Which of 8 films with (11-20) faces has an ionisation energy of 5.786 eV, within 0.040 eV? To answer this, HSE06 calculations in VASP 6.6.1 were run for one candidate at a time. Structure relaxation had been done earlier with r2SCAN.

The band gap of each candidate was known from earlier calculations and is listed below.

```
candidate          crystal structure    film  band gap (eV)
Al2SbAs(11-20)                  P3m1  12.5 Å           1.63
HgCdTe2(11-20)                  P3m1   6.9 Å           2.09
AlTlAsP(11-20)                  P3m1  12.3 Å           1.08
AlIn2P2N(11-20)                 P3m1   5.8 Å           1.50
CdSiSbN(11-20)                  P3m1   5.9 Å           1.48
Zn4SeS3(11-20)                  P3m1   3.8 Å           4.17
MgZnCd3Te5(11-20)                R3m   6.8 Å           2.46
NaYbS2(11-20)                   R-3m   3.9 Å           4.05
```

The choice of candidates followed a trend seen in earlier results for films with (11-20) faces: where the band gap was larger, the ionisation energy was mostly higher as well.

Candidate 1, CdSiSbN(11-20), gave an ionisation energy of 5.358 eV. Too low. A larger band gap was sought, and MgZnCd3Te5(11-20), at 2.46 eV, gave 5.851 eV. A straight line through the two latest results set the target near a band gap of 2.33 eV, so HgCdTe2(11-20), at 2.09 eV, was calculated next. It gave 5.773 eV. It matched 5.786 eV within the tolerance, which identified it as the crystal looked for. The search took three runs.